Searching crystals that contain tantalum for a target mean nearest-neighbour distance

The task: find one of 13 crystals that contain tantalum whose mean nearest-neighbour distance is 2.55 Å, within 0.03 Å. We calculate candidates one by one with optB88-vdW in VASP 6.6.1. Each candidate comes with a known mean atomic mass, listed below.

| candidate | mean atomic mass (u) |
|---|---|
| TaC (rock salt) | 96.5 |
| Ta2AsP (Pc) | 116.9 |
| TaMo (CsCl type) | 138.4 |
| Ta4CoP (P4/mcc) | 135.6 |
| Ta3Rh (Pm-3n) | 161.4 |
| Ta4PI (P4mm) | 146.9 |
| TaW2Mo (P4mm) | 161.1 |
| TaWN2 (P3m1) | 98.2 |
| HfTaC2 (R-3m) | 95.9 |
| ZrTaSiGe (Pmmm) | 93.2 |
| Ta2H (C2/m) | 121.0 |
| Ta3In (P4/mmm) | 164.4 |
| TaN (WC type) | 97.5 |

For crystals that contain tantalum, earlier results link the two properties: when the mean atomic mass is higher, the mean nearest-neighbour distance is mostly larger. We choose candidates with this in mind.

1. First we calculate TaN. We get 2.24 Å.
2. We need a higher value, so we move to a higher mean atomic mass. Ta2H has 121.0 u and gives 1.93 Å.
3. Against expectation, Ta2H takes us further from the target. Other factors besides the mean atomic mass matter. We keep searching. We need a higher value, so we move to a higher mean atomic mass. Ta3Rh has 161.4 u and gives 2.66 Å.
4. A straight line through the last two results puts the target at a mean atomic mass of about 155.3 u. TaW2Mo comes nearest among those left, with 161.1 u. It gives 2.77 Å.
5. The rule of thumb fails for TaW2Mo. Its value moves the wrong way. The mean atomic mass explains only part of the trend. The search continues. We need a lower value, so we move to a lower mean atomic mass. Ta4PI has 146.9 u and gives 2.76 Å.
6. Too high. Ta4CoP has a lower mean atomic mass, 135.6 u. Its result is 2.55 Å.

So this crystal is the one we want. The search ends.